**Search over pressure for a chosen minimum optical phonon frequency of ZrHfSi2O8 (I-4m2)**

Search over pressure for ZrHfSi2O8 (I-4m2): the minimum optical phonon frequency should come to 107.33 cm⁻¹ within 2.00 cm⁻¹. Calculations: MACE-MPA-0, MACE. The available settings are 0, 3, 6 and 12 GPa, and no runs can be made at other values.

The first run, at 3 GPa, gives 139.43 cm⁻¹. Too high. One run does not show which way to go, so a second run is made at 0 GPa: 147.92 cm⁻¹. The last two points put the target near 14.3 GPa on a straight line. Run at 12 GPa, the nearest available, gives 107.04 cm⁻¹. That lies close enough to the target of 107.33 cm⁻¹, and the search stops here after three runs.

The full set of runs follows, in order of execution.

| pressure (GPa) | min. optical phonon at Γ (cm⁻¹) |
|---|---|
| 3 | 139.43 |
| 0 | 147.92 |
| 12 | 107.04 |